### Tuning the lattice parameter a of TiC (rock salt) by pressure

We searched for the pressure that brought the lattice parameter a of TiC (rock salt) to 4.3012 Å, to within 0.0020 Å, using PET-MAD-S 1.6 calculations in UPET. Only a fixed set of settings was available for the simulations: 0, 2, 4 and 8 GPa.

A first calculation at 0 GPa yielded 4.3446 Å. The value so far was too high. Since pressure usually shortens the lattice parameters, the next run used 2 GPa, which gave 4.3330 Å. Drawing a straight line through the two latest results suggested about 7.5 GPa. The nearest setting, 8 GPa, gave 4.2999 Å. The value was within the tolerance of the target, which ended the search after three runs.